The task is to find the strain along [010] under uniaxial stress at which GeSnO4 (Cmmm) has a band gap of 0.692 eV, give or take 0.006 eV. We use PBE in VASP 6.6.1 and try one setting after another. Only -1.5, -0.75, 0, +0.75 and +1.5 % are available as settings for the runs, and any answer must be chosen from among them.

At 0 %, the starting point of the search, the result is 0.628 eV.
That lies below the target, and one run alone cannot tell us the direction. A second run at −1.5 % gives 0.691 eV.
This is close enough to 0.692 eV to count as a match, so no further runs are needed. In total we made two runs.